## Finding the biaxial strain in the (001) plane at which Sc3InN4 (I4/mmm) reaches a target density

Calculations with PBEsol in Quantum ESPRESSO are used to locate the biaxial strain in the (001) plane at which Sc3InN4 (I4/mmm) has a density of 5.44 g/cm³, within 0.01 g/cm³. Calculations are available only at -1, 0, +1 and +2 %.

A first calculation at 0 % yields 5.51 g/cm³. It is known that stretching a crystal usually lowers its density. Given a result that is too high, the search continued with +1 %, which gave 5.44 g/cm³. The result is close enough to 5.44 g/cm³ to lie within the tolerance, so the search stops here.